The task is to bring the maximum zone-centre phonon frequency without LO shift of TiAl2Ag (P4/mmm) to 315 cm⁻¹, within 2 cm⁻¹, by changing the pressure. Each run is a SevenNet-0 calculation in SevenNet. We can only run the calculation at 0, 1.5, 3, 4.5 and 6 GPa. No other settings are available.

At 4.5 GPa, the first run gives 307 cm⁻¹. The value is too low. We do not yet know the direction, so a second run is made at 3 GPa. The result is 296 cm⁻¹. A straight line through the last two runs reaches the target at about 5.6 GPa. The nearest available setting is 6 GPa. It gives 315 cm⁻¹. This is close enough to 315 cm⁻¹. The search ends after three runs.